The target is a pressure of −0.2 GPa ± 1.0 GPa for As (fcc). The volume per atom is varied, and each setting is evaluated with revPBE in the unnamed plane-wave code. No settings other than 18.06, 18.845, 20.415, 21.2 and 21.986 Å³ are accessible in the calculations.

An initial calculation at 21.986 Å³ resulted in −6.6 GPa. As the result is too low and a smaller volume means a higher pressure, the search was moved accordingly. With 20.415 Å³, −2.8 GPa was obtained. A straight line through the last two runs reaches the target at about 19.34 Å³. The nearest available setting, 18.845 Å³, gave 3.2 GPa. No setting meets the target. The target of −0.2 GPa lies between the results for the neighbouring settings 18.845 Å³ and 20.415 Å³, but neither is within the tolerance. The closest result, −2.8 GPa, was obtained with 20.415 Å³. Linear interpolation between the two results reaches the target at about 19.73 Å³.